Steering the band gap of Cd2GeSnO6 (R3) with the pressure

Which pressure puts the band gap of Cd2GeSnO6 (R3) at 1.285 eV, allowing 0.020 eV either way? Runs with PBE in VASP provide the answer. The calculations could be run only at 4, 8, 12 and 16 GPa.

A first run at 4 GPa returns 0.795 eV. The first run sat at one end of the range of settings, and its result came out too low. That leaves settings on one side only. The next run, at 12 GPa, gives 1.141 eV.

By a linear estimate, the target lies near 15.3 GPa. The next run uses the closest setting, 16 GPa. It returns 1.292 eV. That counts as a match for 1.285 eV. The search stops after three runs.